Target density of GaIn3Te4 (P3m1): search over biaxial strain in the (0001) plane

The density of GaIn3Te4 (P3m1) is to reach 5.769 g/cm³, within 0.010 g/cm³, by choice of the biaxial strain in the (0001) plane. Runs use r2SCAN+D3(BJ) in GPAW 26.7.0. No settings other than -3, -2, -1 and 0 % are available for runs.

First run at -1 %: 5.699 g/cm³. The current value is too low. It is known that stretching a crystal usually lowers its density. The next setting is therefore -3 %, giving 5.856 g/cm³. A linear estimate through the last two results gives about -1.9 %. Nearest available is -2 %: 5.775 g/cm³. This meets the target within the tolerance. The search ends after three runs.